At which shear strain between [1-100] and [11-20] does the mean nearest-neighbour distance of Cs3NbAl2C3 (P-62m) reach 2.506 Å, within 0.002 Å? We answer this with SevenNet-l3i5 calculations in SevenNet. Runs are restricted to 0, +2.25, +4.5 and +6.75 %, and no other settings can be requested.

The first run, at 0 %, gives 2.549 Å. +2.25 % is tried next and gives 2.535 Å. It was the only direction left, because the first run used an extreme setting and its value was too high. The last two runs, joined by a straight line, point to about +6.9 %. The closest setting we can use is +6.75 %, giving 2.507 Å. With this result inside the tolerance, the search is complete.